Matching a given minimum direct gap among crystals of four elements

The aim is to find which of 10 crystals of four elements has a minimum direct gap of 6.845 eV, within 0.200 eV. The minimum direct gap is calculated for one candidate at a time with HSE06@PBE in GPAW. These calculations used structures relaxed in advance with PBEsol. For each candidate, the mean atomic mass is known in advance. The values are:

| candidate | mean atomic mass (u) |
|---|---|
| Ge8Te4Se3S (C2/m) | 85.0 |
| KSeCN (Pbcm) | 36.0 |
| Rb2Ge2Br3Cl3 (P-4m2) | 66.2 |
| Sr2ZrSnO6 (Fm-3m) | 48.1 |
| MgCd2SeS2 (Imm2) | 65.4 |
| Ag5PS4Cl2 (Amm2) | 64.1 |
| Na2CaZnF6 (P4/mmm) | 26.5 |
| YAl3In2N6 (Cm) | 40.3 |
| NaAgH2O2 (Pma2) | 27.5 |
| GeSnTeSe (R3m) | 99.5 |

Among crystals of four elements, earlier calculations indicate that those with a higher mean atomic mass generally have a smaller minimum direct gap, and the selection was made on this basis. The first candidate is Ge8Te4Se3S, with a calculated minimum direct gap of 0.390 eV. Since the result is too low, Na2CaZnF6 is chosen next for its lower mean atomic mass of 26.5 u. Its calculated value is 6.885 eV. This crystal is therefore the one sought.